In this exercise, we look for the biaxial strain in the (001) plane at which Mg2SiSnN4 (I-4) has a band gap of 2.06 eV, to within 0.01 eV. The calculations use PBEsol in GPAW. In this exercise, calculations are limited to 0, +1, +2 and +3 %.

The calculation at +3 % comes out at 1.99 eV. With +1 %, the next run gives 2.06 eV. This is the only direction left, because the first run used the last setting at one end of the range and its value was too low. This lies within the tolerance of the target, so no further runs are needed.